Target: a Young's modulus of 129.8 GPa for SiGe (zinc blende), within 9.0 GPa, to be reached by adjusting the share of Ge replaced by C. Runs use PBE in VASP 6.6.1. Possible settings: 0, 25, 75 and 100 % only.

The first run, at 75 %, gives 265.1 GPa. The result lies above the target, so a second run at 25 % is needed to find the direction. It gives 157.9 GPa. The last change moved toward the target without reaching it, so 0 % is next and gives 135.1 GPa. Close enough to 129.8 GPa, and the search stops here.